# Finding the biaxial strain in the (001) plane that gives Al2CuAgTe4 (P1) the wanted density

So here's the problem: for Al2CuAgTe4 (P1), what biaxial strain in the (001) plane gives a density of 5.353 g/cm³, to within 0.009 g/cm³? We'll work it out with PBEsol calculations in VASP. We can only run the calculation at a fixed set of settings, namely 0, +1, +2 and +3 %.

We start at +2 % and get 5.231 g/cm³. The current value is too low. It is known that stretching a crystal usually lowers its density. Following that, the next setting is +1 %, with a result of 5.291 g/cm³. A straight line through the last two results hits the target at roughly 0.0 %. The nearest setting to that is 0 %, which gives 5.350 g/cm³. So the result falls within the tolerance, and the search is finished after three runs.